### Which of the crystals of the NiAs type has the wanted shear modulus

I searched 9 crystals of the NiAs type for a shear modulus of 123 GPa, allowing 4 GPa either way, calculating one candidate at a time with PET-OMAD-S in UPET 0.3.1.

For reference, this table shows the formation energy of each candidate from earlier calculations.

| candidate | formation energy (eV/atom) |
|---|---|
| InAs | -0.02 |
| CdSe | -0.44 |
| GaN | -0.04 |
| VP | -0.92 |
| MoP | -0.67 |
| InP | 0.04 |
| AlAg | -0.09 |
| TiS | -1.60 |
| PdGe | -0.41 |

The choice of candidates follows earlier results for crystals of the NiAs type: there, those whose formation energy is higher mostly have a shear modulus that is lower.

The first candidate was CdSe. Its shear modulus came out as 12 GPa. Since the result was too low, the next candidate needed a lower formation energy. I chose VP, with -0.92 eV/atom, and got 122 GPa. That matches the target of 123 GPa within the tolerance, which makes this crystal the one sought. The search took two runs.